To find the thickness of a film with (11-20) faces at which ZnSiCS (R3m) has a surface energy of 0.99 J/m² (within 0.01 J/m²), I ran PBEsol calculations in GPAW 26.7.0. We can run the calculations at 4.9, 6.6, 8.2 and 9.9 Å and at no other setting.

I started at 9.9 Å, which gives 0.91 J/m². The first result, taken at the outermost setting, was under the target. The search can only move one way from there, so 8.2 Å followed, giving 0.99 J/m². This is close enough to 0.99 J/m², and the search ends after two runs.